The target is an ionisation energy of 4.826 eV for TiSiC2 (P6_3mc), with a tolerance of 0.010 eV. The setting varied is thickness of a film with (10-10) faces. Each run is a PBE calculation in GPAW 26.7.0. Calculations can be run at 5.6, 8.4, 11.2 and 14 Å and at no other settings.

The search starts at 8.4 Å. The result there is 4.920 eV. The result is too high. With only one point, the direction is unknown. A second run at 11.2 Å gives 4.825 eV. The search ends here, after two runs. The result is within the tolerance.